The problem is to find the share of Si replaced by Ge at which the mean nearest-neighbour distance of Co2PdPtSi4 (Pm) reaches 2.379 Å, within 0.004 Å. Calculations with PBE in the unnamed plane-wave code are used to answer it. The admissible settings for a run are 0, 25, 50, 75 and 100 %. No other values can be treated.

Starting at 0 %, we obtain 2.326 Å. The first run was placed at one end of the range of settings, and its result came out too low. Only settings on one side are left to try, so the search moves to 50 %, which gives 2.360 Å. A straight line through the last two runs reaches the target at about 78 %. The nearest available setting is 75 %, which gives 2.381 Å. This agrees with the target within the tolerance, and the search concludes.